Screening crystals that contain boron by formation energy

Calculations with LDA in CP2K are used to find which of 11 crystals that contain boron has a formation energy of -1.212 eV/atom, within 0.060 eV/atom. They are made for one candidate at a time. Before any calculation, we have the mean atomic mass of each candidate, as listed below.

```
candidate   structure  mean atomic mass (u)
AlB7N8           Pmm2                    13
Ga2B3SbAs6       P3m1                    62
InB5P3N3         Amm2                    25
YScBN3           I4mm                    31
ScAlB2N4         P3m1                    19
B3SbN4           Pmm2                    26
B2SbN            P3m1                    39
BSbP2            P3m1                    49
In2BSb3         I-4m2                   101
Cr3GaB4          Pmmm                    34
InBP2            P3m1                    47
```

The choice is guided by what earlier results show for crystals that contain boron: a higher mean atomic mass usually comes with a higher formation energy. The first candidate is B3SbN4, whose formation energy comes out as -0.179 eV/atom. The result lies above the target. We therefore turn to a crystal with a lower mean atomic mass, namely AlB7N8 (13 u), and obtain -1.296 eV/atom. A linear estimate from the last two results places the target near a mean atomic mass of 14 u. The closest candidate left is ScAlB2N4, with 19 u. It yields -1.191 eV/atom. With this, the crystal that matches the target of -1.212 eV/atom has been found.